Calculations with PBE in VASP were used to find the pressure at which TiPbN2 (R-3m) attains a density of 9.29 g/cm³, within 0.02 g/cm³. The settings available for the runs are limited to 0, 2, 4, 6 and 8 GPa.

The calculation at 6 GPa, the first of the series, gave 9.19 g/cm³.

Because pressure raises the density, a value that is too low indicates on which side the next setting should lie. Accordingly, 8 GPa was tried, with a result of 9.29 g/cm³.

With this, the target was reached to within the tolerance after two runs in total.